We look for the share of Cl replaced by F that brings the transverse speed of sound of NaCl (rock salt) to 2.880 km/s, within 0.040 km/s, using PBEsol calculations in Quantum ESPRESSO. Runs are possible only at the following settings: 0, 25, 50, 75 and 100 %.

The search starts at 25 %, which gives 2.748 km/s. Too low. With one run the direction is unknown, so a second run is made at 0 %. It gives 2.633 km/s. A straight line through the last two runs reaches the target at about 54 %. The nearest available setting is 50 %, which gives 2.882 km/s. This meets the target: 50 % gives 2.882 km/s, after three runs.